Which of these 8 films that contain oxygen has an ionisation energy of 6.84 eV, within 0.10 eV? To find out, we calculate the ionisation energy candidate by candidate, with PBEsol in Quantum ESPRESSO. For reference, we list the mean nearest-neighbour distance of each candidate. These values come from earlier calculations.

```json
[
  {"candidate": "LaNbO4(001)", "crystal structure": "I4_1/a", "film": "11.5 Å", "mean nearest-neighbour distance (Å)": 1.9527},
  {"candidate": "MgZn2O3(11-20)", "crystal structure": "P3m1", "film": "6.5 Å", "mean nearest-neighbour distance (Å)": 1.9013},
  {"candidate": "Mg2CdO3(010)", "crystal structure": "Immm", "film": "8.9 Å", "mean nearest-neighbour distance (Å)": 2.1409},
  {"candidate": "HfTiO4(100)", "crystal structure": "P-42_1m", "film": "4.7 Å", "mean nearest-neighbour distance (Å)": 1.8557},
  {"candidate": "Al2GaInO6(10-10)", "crystal structure": "P-3m1", "film": "8.2 Å", "mean nearest-neighbour distance (Å)": 1.8820},
  {"candidate": "YVPb2O6(010)", "crystal structure": "Amm2", "film": "6.2 Å", "mean nearest-neighbour distance (Å)": 1.9446},
  {"candidate": "KTcO4(001)", "crystal structure": "I4_1/a", "film": "9.4 Å", "mean nearest-neighbour distance (Å)": 1.8943},
  {"candidate": "Ga2O3(100)", "crystal structure": "C2/m", "film": "17.9 Å", "mean nearest-neighbour distance (Å)": 1.8686}
]
```

For films that contain oxygen, earlier results suggest a simple trend: the mean nearest-neighbour distance and the ionisation energy tend to move in opposite directions, so a larger mean nearest-neighbour distance mostly means a lower ionisation energy. We let this trend guide the search. We start the search with KTcO4(001) and obtain 7.67 eV. That lies above the target, so we look for a larger mean nearest-neighbour distance. The choice is LaNbO4(001), whose mean nearest-neighbour distance is 1.9527 Å, and the result is 6.89 eV. This crystal is the one we were looking for, so the search ends here.